### Matching a wanted band gap within crystals of space group Pm that contain nitrogen

The aim is to find, among 12 crystals of space group Pm that contain nitrogen, one with a band gap of 2.18 eV to within 0.10 eV. Each candidate is calculated in turn with LDA in GPAW. Structures used here come from earlier relaxations with PBEsol. We start from the mean atomic mass of each candidate, already available and shown below.

| candidate | mean atomic mass (u) |
|---|---|
| AlGa3P2N2 | 41 |
| Sc3GaIn2N6 | 43 |
| GeSn2N4 | 52 |
| Al7InN8 | 26 |
| Ge5SnN8 | 42 |
| ScGaInN3 | 45 |
| Al7GaN8 | 23 |
| AlGa5N6 | 38 |
| GeSn5N8 | 56 |
| Ga2AsN | 57 |
| Al3GaP2N2 | 30 |
| GaAlN2 | 31 |

The choice is guided by earlier results for crystals of space group Pm that contain nitrogen: where the mean atomic mass is higher, the band gap is mostly smaller.

The calculation for Ga2AsN, the first candidate, yields a band gap of 0.00 eV. Too low. The next choice is AlGa5N6, whose mean atomic mass of 38 u is lower, and its result is 2.23 eV. The result is close enough to 2.18 eV, and this crystal completes the search.